We want the strain along [100] under uniaxial stress at which Li4BrCl3 (Cmmm) has a band gap of 6.43 eV, to within 0.01 eV. The runs use r2SCAN in VASP. The crystal structures were relaxed beforehand with PBE, a different method from the one used here. The available settings are -3, -2, -1 and 0 %. There are no runs at any other setting.

Starting point: 0 %, which gives 6.33 eV. Too low at an extreme setting means the search can only move one way. The next run uses -1 % and returns 6.38 eV.

On a straight line through the last two results, the target sits at about -2.0 %. At -2 %, the nearest setting, we get 6.43 eV. That is within the tolerance, so the search stops here.